Strain along [0001] under uniaxial stress as a means of adjusting the uniaxial stress of AlGaW4C2 (P-6m2)

We searched for the strain along [0001] under uniaxial stress at which the uniaxial stress of AlGaW4C2 (P-6m2) equals 0.3 GPa to within 0.1 GPa. All runs used CHGNet 0.3.0 as implemented in the chgnet package. Calculations are available only at -1, -0.5, +0.5 and +1 %.

The first run, at -1 %, gave -0.7 GPa. So far the result is too low. It is known that more stretching needs more tensile stress. The search therefore moves to -0.5 %. There the value is -0.4 GPa. From the last two runs, a linear estimate puts the target at about +0.67 %. The run at the nearest setting, +0.5 %, yielded 0.3 GPa. This lies within the tolerance of the target value. No further runs are needed.